Finding the strain along [010] under uniaxial stress at which Al8SbAs7 (Pm) has the desired transverse strain

For Al8SbAs7 (Pm), the strain along [010] under uniaxial stress is sought at which the transverse strain equals -0.49 % to within 0.06 %. The calculations use PBEsol in VASP. Runs can be carried out at the following settings only: -2.4, -1.2, +1.2 and +2.4 %.

The initial run at -2.4 % gives a value of 0.59 %. It is known that a crystal that is stretched in one direction usually shrinks across it. With the current value too high, this points to -1.2 % as the next setting, which gives 0.30 %. From a straight line through the last two points, about +2.1 % is expected to meet the target. The nearest setting is +2.4 %, and it gives -0.63 %. Since the results at -1.2 % and +2.4 % bracket the target, +1.2 % is taken next. The result is -0.32 %. Neither +1.2 % nor +2.4 % gives a result within the tolerance, although the target of -0.49 % lies between them and no setting exists between the two. Of these, +2.4 % is closer, with -0.63 %. By a straight line between the two results, the target would be reached at about +1.9 %.

For reference, the runs are collected in the following table in the order carried out.

```
strain (%)	transverse strain (%)
-2.4	0.59
-1.2	0.30
2.4	-0.63
1.2	-0.32
```